# Selection of crystals of four elements by Young's modulus

The question addressed here is which of 12 crystals of four elements has a Young's modulus of 49 GPa, within 5 GPa. The Young's modulus is calculated for one candidate at a time with MACE-MPA-0+D3(BJ) in MACE.

For each candidate the volume per atom is known from prior calculations, as set out below.

```
candidate	volume per atom (Å³)
MgCdGe2P4 (I-4)	21.94
Sr2ZrSnO6 (Amm2)	14.07
Hf3Ge3N4O6 (Amm2)	12.57
Mg2Ga2Te2S3 (P-3m1)	23.75
SrAgPO4 (Cmcm)	14.25
Mg4ZnCdO6 (Cm)	12.58
Ge2SnS5O (P1)	22.83
Al3Ga3P5N (Cm)	18.50
BiSb6AsSe12 (Pm)	26.00
La2YCu3O6 (C2/m)	17.15
Sr2ZrSnO6 (C2/m)	13.78
W2Mo2SeS7 (Pm)	18.04
```

Earlier results for crystals of four elements show that those with a larger volume per atom mostly have a lower Young's modulus, and this tendency guides the choice of candidates. The initial candidate, W2Mo2SeS7, gives a value of 104 GPa. As the result is too high, Mg2Ga2Te2S3 is chosen next, its volume per atom of 23.75 Å³ being larger. It produces 46 GPa. The value lies within the tolerance of the target, and the crystal sought has been identified after two runs.